At what thickness of a film with (001) faces does the electron affinity of TiO2 (I4_1/amd) reach 4.60 eV, to within 0.01 eV? We answer this with calculations using PBE in CP2K 2026.2. We start from structures that had already been relaxed with LDA. Only the settings 7.1, 9.5, 11.8 and 14.2 Å are open to calculation, so the search proceeds over this list alone.

At 7.1 Å, the starting point, the result is 4.52 eV. With the first setting taken from one end of the range, the value it gives is too low, and so the search can only continue in one direction. Moving on to 11.8 Å, we obtain 4.64 eV. Since the target falls between the values at 7.1 Å and 11.8 Å, we try 9.5 Å, a setting in between, and obtain 4.60 eV. This is within the tolerance of the target, so the search ends here.

The table below lists all the runs described above, in the order in which they were made.

\begin{tabular}{lr}
\hline
thickness (Å) & electron affinity (eV) \\
\hline
7.1 & 4.52 \\
11.8 & 4.64 \\
9.5 & 4.60 \\
\hline
\end{tabular}